Target: a maximum zone-centre phonon frequency without LO shift of 586 cm⁻¹, within 20 cm⁻¹, from a pool of 13 crystals of four elements. Each run covers one candidate, using MACE-MPA-0 in MACE. For guidance, the known mean atomic mass of every candidate is listed here.

```
candidate,structure,mean atomic mass (u)
Al3Ga3In2N8,Pm,39.49
BaCaTa2O6,P4/mmm,63.53
CsNiP3O9,R3,30.61
CaEuMn4P4,P2/m,53.57
TiAl2CoNi2,Amm2,46.36
Sr2ZrHfO6,Amm2,54.09
Pb4TeSeS2,I-4m2,137.44
Zr2MnCoSe2,R3m,75.71
HfNb3S4O4,Cmmm,54.12
Hf2TiMoO8,Pm,52.40
MgZn2Cd2Te5,R3m,101.79
BaCaTiO4,I4mm,41.32
BaSr2Hf3O9,P4/mmm,66.14
```

Among crystals of four elements, a higher mean atomic mass has mostly gone with a lower maximum zone-centre phonon frequency without LO shift in earlier results, and the search uses this as a guide.

The first candidate is Zr2MnCoSe2, with a maximum zone-centre phonon frequency without LO shift of 250 cm⁻¹. The value lies below the target. Next is BaCaTiO4, whose mean atomic mass of 41.32 u is lower, and it gives 593 cm⁻¹. With this result, the crystal that was looked for is found after two runs.